On the biaxial strain in the (0001) plane needed for a given density of states near the Fermi level in TiCoSi (P-62m)

For TiCoSi (P-62m), the aim is a density of states near the Fermi level of 0.54 states/eV per atom, within 0.01 states/eV per atom, and the biaxial strain in the (0001) plane needed for it is sought through calculations with PBEsol in GPAW. Runs could be performed at -4.5, -3, -1.5 and 0 % and at no other settings.

At 0 %, the first run yields 0.72 states/eV per atom. With the first run placed at the extreme end of the range and its result too high, the search could only move in one direction. -3 % was therefore tried next, giving 0.58 states/eV per atom. On a straight line through the two latest results, the target falls at about -3.9 %, and the run at -4.5 %, the nearest available setting, gives 0.54 states/eV per atom. Since this is within the tolerance of the target value, the search was complete after three runs.